# Searching sheets that contain chromium for a target ionisation energy

This search targets an ionisation energy of 5.077 eV (within 0.080 eV) among 11 sheets that contain chromium. I calculate candidates one by one with HSE06 in VASP. The geometries come from an earlier relaxation with PBEsol, not from the method used for the properties. The band gap of each candidate is known from earlier calculations and is listed in the table below.

```
candidate   band gap (eV)
CrPS4                2.16
CrFeBr6              2.46
CrGaS2I2             1.59
CrSnTe3              0.86
CrAlBr6              3.33
Cr3CoS4Br4           1.04
CrIO                 1.82
CrOF                 4.10
CrSBr                2.01
CrBrO                2.99
CrGaBr6              3.37
```

Since earlier results for sheets that contain chromium mostly pair a larger band gap with a higher ionisation energy, I use the band gap to pick which candidate to try. I begin with CrGaS2I2 and find an ionisation energy of 6.263 eV. Too high. A crystal with a smaller band gap comes next, namely CrSnTe3 at 0.86 eV, which gives 5.097 eV. This crystal matches the target of 5.077 eV within the tolerance, so it is the one I was looking for. The search took two runs.